I wanted one of 10 crystals of space group R3 that contain sulfur with a band gap of 5.758 eV, within 0.100 eV. The candidates were calculated one by one with GLLB-SC in GPAW. The structures themselves come from an earlier relaxation with PBEsol, not with the method used here.

For each candidate, the mean atomic mass is already available:

```
candidate     mean atomic mass (u)
Cd6TeSeS4                       84
Mg6TeSeS4                       40
Zn6TeSeS4                       61
ZnCdSi2S6                       43
Zn3SeS2                         57
ZnCd5S6                         68
Cu6Hg3As4S12                    67
Zn3TeS2                         65
Mg3SeS2                         36
AlGa2InS6                       47
```

Among crystals of space group R3 that contain sulfur, the earlier data show mean atomic mass and band gap mostly moving in opposite directions: a higher mean atomic mass usually means a smaller band gap. The choice of candidates follows that. The first candidate is ZnCdSi2S6, and its band gap comes out at 2.807 eV. Too low. Moving to a lower mean atomic mass, the next candidate is Mg3SeS2 (36 u), which gives 5.767 eV. This one meets the target of 5.758 eV, so the search ends here after two runs.